The question addressed is at which biaxial strain in the (001) plane the in-plane stress of Ti2BrN2Cl (Pmm2) comes to 1.560 GPa, within 0.400 GPa. It is answered with PBE+D3(BJ) calculations in GPAW. Calculations can be carried out at -1.5, -0.75, +0.75 and +1.5 % and at no other settings.

A value of −1.852 GPa results from the initial run at −0.75 %. Because more stretching needs more tensile stress, and the value so far is too low, the search was moved to +0.75 %. A value of 1.770 GPa was found. The result is close enough to 1.560 GPa, so the search is ended. In total, two runs were made. For exactly 1.560 GPa, interpolation between the runs indicates a setting of about +0.663 %.